Matching a target effective hole mass within a set of crystals of four elements

Among 9 crystals of four elements, the goal is an effective hole mass of 0.69 mₑ, within 0.05 mₑ. Candidates are calculated individually with PBE+SOC using GPAW 26.7.0. For the structures themselves, a relaxation with PBEsol was done first, and these calculations start from it. The band gap values below come from earlier calculations, one for each candidate.

| candidate | band gap (eV) |
|---|---|
| AlGaInN3 (P3m1) | 1.476 |
| ScAlGa2N4 (P-42m) | 2.622 |
| Al4SbAs2P (P-42m) | 0.517 |
| TaAg3Te2Se2 (Cmm2) | 1.192 |
| AlGa2BN4 (P-42m) | 2.994 |
| TaAu3Te2Se2 (Cmm2) | 0.682 |
| LaAlInN3 (P3m1) | 0.589 |
| Li3TaTe2Se2 (Cmm2) | 1.854 |
| GaInAsP (P-4m2) | 0.381 |

To choose the next candidate, it helps that for crystals of four elements a larger band gap has mostly gone with a larger effective hole mass in earlier results.

First up is Li3TaTe2Se2, and its effective hole mass is 1.35 mₑ. This is too high. Going to a smaller band gap leads to LaAlInN3, at 0.589 eV, which gives 0.67 mₑ. With this result the crystal counts as a match for 0.69 mₑ, and no further candidates need to be checked.